**Tuning the mean nearest-neighbour distance of CoNi4Si10 (I4/m) by shear strain between [001] and [100]**

The aim was to find the shear strain between [001] and [100] at which the mean nearest-neighbour distance of CoNi4Si10 (I4/m) reached 2.292 Å, within 0.001 Å. This was done with r2SCAN calculations in VASP 6.6.1. Runs could be performed only at 0, +1.5, +3 and +4.5 %.

A first run was made at 0 % and gave 2.306 Å. At the outermost setting the value was too high. This left the settings on one side only, and of these +1.5 % was taken next. It gave 2.303 Å. The change had been in the right direction but too small, so +3 % was tried next and gave 2.298 Å. Drawing a straight line through the last two results placed the target near +4.8 %. The closest setting available was +4.5 %, and it gave 2.292 Å. At +4.5 % the result, 2.292 Å, met the target, so no further runs were needed beyond these four runs.